### Exercise: screening crystals of four elements for a chosen band gap

The task is to find, among 12 crystals of four elements, a crystal whose band gap is 6.35 eV within 0.10 eV. I run HSE06@PBE in GPAW 26.7.0 for one candidate after another. For the structures themselves I relied on a prior relaxation with PBE. Below is the mean atomic mass of all candidates, known before the search.

| candidate | structure | mean atomic mass (u) |
|---|---|---|
| CsRbSn2Br6 | P4/mmm | 94 |
| Ba2LaNbS6 | C2/m | 70 |
| ZrAl2PbO6 | R32 | 45 |
| Li4ZnCd3P4 | P-43m | 46 |
| LuBe2N2Cl | P-6m2 | 43 |
| AlGaInP3 | Cc | 51 |
| LiSn2BiO6 | P4/mmm | 55 |
| ZrSi4GeN8 | Pm | 28 |
| Li6AsPO8 | Pm | 17 |
| SiGeSn2O8 | P1 | 39 |
| Tl2GeI3Cl3 | R3m | 108 |
| GaTlTeSe | P4/mbm | 120 |

In earlier results for crystals of four elements, the mean atomic mass and the band gap mostly move in opposite directions: a higher mean atomic mass usually means a smaller band gap. I let this guide the search. For Tl2GeI3Cl3, the first candidate, I get a band gap of 0.92 eV. I need a higher value, so I go to a crystal with a lower mean atomic mass. For Li6AsPO8, with 17 u, I get 6.39 eV. So this crystal is the one I wanted, and I stop here.